The aim is to find, among 13 films with (11-20) faces that contain carbon, one whose work function equals 4.681 eV within 0.050 eV. Candidates are calculated one at a time with PBEsol, using VASP 6.6.1. For each candidate, the mean nearest-neighbour distance from earlier calculations is given below.

| candidate | crystal structure | film | mean nearest-neighbour distance (Å) |
|---|---|---|---|
| TiVCN(11-20) | R3m | 8.8 Å | 1.99 |
| Nb2CN(11-20) | P3m1 | 6.5 Å | 1.98 |
| HfTiC(11-20) | R3m | 6.3 Å | 2.08 |
| TaMoC2(11-20) | P-6m2 | 5.9 Å | 2.07 |
| TiNbAlC(11-20) | P-3m1 | 6.1 Å | 2.21 |
| Ta2AlC(11-20) | R-3m | 4.6 Å | 2.26 |
| TaAlSiC(11-20) | R3m | 4.5 Å | 2.17 |
| VWCN(11-20) | R3m | 6.0 Å | 1.94 |
| WSiC2(11-20) | P6_3mc | 4.6 Å | 1.87 |
| TaNbC(11-20) | P3m1 | 7.8 Å | 2.11 |
| HfWCN(11-20) | P3m1 | 7.4 Å | 2.10 |
| TaNbCN(11-20) | R-3m | 7.8 Å | 2.10 |
| ZrHfCN(11-20) | R3m | 9.7 Å | 2.19 |

Earlier results for films with (11-20) faces that contain carbon show that those with a larger mean nearest-neighbour distance mostly have a smaller work function. This guides the choice of candidates. For TaNbC(11-20), the first candidate, the work function comes out as 3.564 eV. Since the result falls short of the target, the next candidate has a smaller mean nearest-neighbour distance. This is WSiC2(11-20) (1.87 Å), which gives 4.677 eV. It is the crystal that was looked for, and the search ends here.